Volume per atom of MnO2 (P4_2nm) against biaxial strain in the (001) plane, aiming for a target value

Aim: find the biaxial strain in the (001) plane at which MnO2 (P4_2nm) has a volume per atom of 9.320 Å³, within 0.020 Å³. The runs use PBE in VASP 6.6.1. Only -3, -2, -1 and 0 % are on offer as run settings.

At 0 % the calculation returns 9.423 Å³.

Because stretching a crystal usually gives it more volume, and the current value is too high, −1 % is the setting to try next. It gives 9.308 Å³.

That is near enough to 9.320 Å³. Search finished after two runs.

If one interpolates between the runs, the setting for exactly 9.320 Å³ comes out near −0.90 %.